A crystal with the target ionisation energy among films that contain iodine

Among 11 films that contain iodine, I searched for one with an ionisation energy of 5.606 eV, to within 0.060 eV, calculating candidates one by one with PBEsol in GPAW. The crystal structures were relaxed beforehand with PBE, not with the method used here. From earlier calculations I already have the band gap for every candidate, listed below.

```
candidate       crystal structure                     film  band gap (eV)
CsInI2(10-10)               P-3m1                   17.9 Å            2.4
CsTlI2(10-10)               P-3m1                   18.0 Å            2.8
KIO4(001)                  I4_1/a                   13.0 Å            2.6
CsRbICl(11-20)                R3m                   10.2 Å            3.5
CsI3(001)                    Pnma                    5.2 Å            1.9
KNa2I3(001)                     –  11 Å, Na at the surface            3.3
Li4ICl3(10-10)                  –   14 Å, I at the surface            3.4
AgIO4(110)                  I-42m                   14.7 Å            0.3
Cs2KI3(001)                     –  11 Å, Cs at the surface            3.8
Rb2KI3(001)                     –  11 Å, Rb at the surface            3.9
KI(001)                         –   11 Å, K at the surface            3.9
```

Among films that contain iodine, a larger band gap has mostly gone with a lower ionisation energy in earlier results, so I let that guide which candidate to try.

My first calculation is for Rb2KI3(001). The result is 5.526 eV.

That is too low, so I take a crystal with a smaller band gap: Cs2KI3(001), with 3.8 eV. It gives 5.033 eV.

With Cs2KI3(001) the value went the wrong way, contrary to the rule of thumb. The band gap alone does not decide it, and I go on. To bring the value up I go to a smaller band gap: CsTlI2(10-10) at 2.8 eV gives 5.572 eV.

So this is the one, found after three runs.